Finding the share of Pb replaced by Sn at which PbTe (rock salt) reaches a given density

Question: which share of Pb replaced by Sn gives PbTe (rock salt) a density of 7.0 g/cm³, to within 0.1 g/cm³? Runs with UPET at the PET-OMAD-S level settle it. No setting other than 0, 25, 50, 75 and 100 % can be run.

First result: 8.3 g/cm³, at 0 %.

Since the first run was already at an end of the range and came out too high, all remaining settings lie on one side. 50 % is next and gives 7.5 g/cm³.

A linear estimate from the last two runs puts the target at about 81 %, so we run the closest setting, 75 %, and get 7.0 g/cm³.

The result is within tolerance, which ends the search after three runs.